Finding the pressure that gives Na2Te (antifluorite) a target lattice parameter a

Calculations with PET-OMat-S in UPET are used to find out at which pressure the lattice parameter a of Na2Te (antifluorite) equals 6.87 Å, to within 0.02 Å. Runs are available only at the following settings: 0, 2, 4 and 6 GPa.

A first run is made at 0 GPa. It gives 7.34 Å. A result that is too high can be corrected with a known relation, namely that pressure usually shortens the lattice parameters. Following it, the search continues at 2 GPa, which gives 7.12 Å.

From the last two runs, a linear estimate puts the target at about 4.3 GPa. The run is made at 4 GPa, the nearest available setting, and gives 6.97 Å. The last two results define a straight line that reaches the target at about 5.3 GPa. Since the closest setting available is 6 GPa, the next run uses it and gives 6.86 Å. That is close enough to the target of 6.87 Å, and the search stops after four runs.